Goal: a formation energy of −2.4016 eV/atom (tolerance 0.0800 eV/atom) among 14 crystals of three elements. Method: PBE in VASP, one candidate per run.

The table below gives the mean nearest-neighbour distance of each candidate, taken from earlier calculations.

\begin{tabular}{lrr}
\hline
candidate & structure & mean nearest-neighbour distance (Å) \\
\hline
CdNi3C & Pm-3m & 2.093 \\
ScIn3O6 & R32 & 2.127 \\
TaNb2N3 & P-6m2 & 2.233 \\
Al4As3N & Cmmm & 2.320 \\
HfGeO3 & Amm2 & 1.964 \\
TaMnFe4 & P-6m2 & 2.488 \\
SiGeO4 & I-4 & 1.657 \\
Si2TeS3 & C2 & 2.221 \\
ZnWO3 & R-3c & 2.026 \\
Al3GaAu2 & Pmmm & 2.697 \\
MgMnO2 & R3m & 2.019 \\
Mn3SeO6 & R-3 & 1.997 \\
BaIrO3 & cubic perovskite & 2.210 \\
Cr3FeO6 & R3 & 1.954 \\
\hline
\end{tabular}

Earlier results for crystals of three elements show that those with a larger mean nearest-neighbour distance mostly have a higher formation energy. I use this to guide the choice.

I began with ScIn3O6, whose formation energy I calculated as −2.0360 eV/atom. The result is above the target. Next came MgMnO2, with a smaller mean nearest-neighbour distance of 2.019 Å, which gave −1.9457 eV/atom. For MgMnO2 the value moved the wrong way, so the mean nearest-neighbour distance is only a rough guide. The search continued. Since the value exceeds the target, I took HfGeO3, whose mean nearest-neighbour distance is smaller at 1.964 Å. The result was −2.4311 eV/atom. This is the crystal the search was meant to find, and no further candidates need checking.